This search covers 12 crystals with the rutile structure. The target is a band gap of 2.2 eV, within 0.1 eV. We run PBE in FLEUR MaX-R8.1 for one candidate at a time. The crystal structures were relaxed beforehand with another method, PBEsol. We already know the mean atomic mass of all candidates. The table gives it.

```
candidate  mean atomic mass (u)
Hf2N                      123.7
CaH2                       14.0
Zr2N                       65.5
IrO2                       74.7
RhSe2                      87.0
HfO2                       70.2
MgH2                        8.8
PbBr2                     122.3
RuPb2                     171.8
BeH2                        3.7
NiF2                       32.2
VO2                        27.6
```

Earlier results for crystals with the rutile structure show a pattern. Those with a higher mean atomic mass mostly have a smaller band gap. This guides our choice. Candidate 1 is RuPb2. We get a band gap of 0.0 eV. The result is too low. Next comes a crystal with a lower mean atomic mass. We take RhSe2 (87.0 u) and get 0.0 eV. Too low. We move to a lower mean atomic mass and choose CaH2, whose mean atomic mass is 14.0 u. The result is 2.8 eV. We draw a straight line through the last two results. It points to a mean atomic mass of about 29.6 u. The closest remaining crystal is VO2 (27.6 u). Its result is 0.0 eV. The target was 2.2 eV. Based on the results and the rule behind the search, the mean atomic mass of the wanted crystal should lie between 14.0 u and 27.6 u. No candidate left to try has a mean atomic mass there. The nearest value came from CaH2: 2.8 eV.